## Locating the strain along [001] under uniaxial stress at which SiGe3Sn2N8 (Pm) attains a prescribed uniaxial stress

The question here is at which strain along [001] under uniaxial stress the uniaxial stress of SiGe3Sn2N8 (Pm) reaches 1.5 GPa, within 0.3 GPa, and calculations with PBEsol in VASP are used to answer it. The calculations, however, can be carried out only at the settings -2, -1, +1 and +2 %, and the answer must therefore be sought among these values.

The first run, at −1 %, gives −1.5 GPa. It is known that more stretching needs more tensile stress. With the current value too low, this fixes the side on which the search must continue, and the run with +2 % returned 3.1 GPa. Taking the last two results as lying on a straight line gives an estimate of about +1.0 % for the target. The closest setting available is +1 %, where the calculation gives 1.5 GPa. This lies within the tolerance, and the search ends here.